Goal: find the strain along [100] under uniaxial stress that gives Si3GeO8 (P2/m) a minimum direct gap of 6.23 eV, to within 0.01 eV. Method: PBE0 in VASP. The structures used here come from an earlier relaxation with PBE. The available settings are -3.6, -2.4, -1.2 and 0 %. No other values can be run.

The first run is at 0 %. It gives 6.17 eV.

As the first run was made at an end of the range and fell short, there is just one direction left to explore. Trying −1.2 % gives 6.23 eV. This is within the tolerance. The search ends after two runs.